This brief seeks the biaxial strain in the (001) plane that brings the volume per atom of MnGeO4 (Cmmm) to 9.52 Å³ within 0.02 Å³, using PBE in VASP. The available settings are limited to -1, 0, +1 and +2 %.

The search starts at 0 %, which gives 9.64 Å³. With the result too high and given that stretching a crystal usually gives it more volume, the search moves to −1 %: 9.51 Å³. That is close enough to 9.52 Å³, and the search finishes here. Between the runs, exactly 9.52 Å³ corresponds to about −0.92 % by interpolation.